**CdSiP2 (chalcopyrite) and compressive stress along z: a step-by-step search for a wanted shortest interatomic distance**

Our question is at what compressive stress along z the shortest interatomic distance of CdSiP2 (chalcopyrite) reaches 2.283 Å, allowing a tolerance of 0.001 Å. To answer it, we run calculations with PBE in the unnamed plane-wave code. Only -2, -1, 0 and 0.5 GPa are available as settings for the runs, and any answer must be chosen from among them.

A first run at 0 GPa gives us 2.273 Å.

So far the result is too low. With only one point we do not know which way the setting should move, so a second run at 0.5 GPa follows, giving 2.270 Å.

From a linear estimate based on the latest two runs, the target should be reached at about -1.67 GPa. We choose -2 GPa as the nearest setting and obtain 2.283 Å.

The result lies within the tolerance, which means the search is finished. Reaching 2.283 Å took three runs.

The following table sums up each run discussed so far, starting with the earliest.

```
stress (GPa)  shortest distance (Å)
0                             2.273
0.5                           2.270
-2                            2.283
```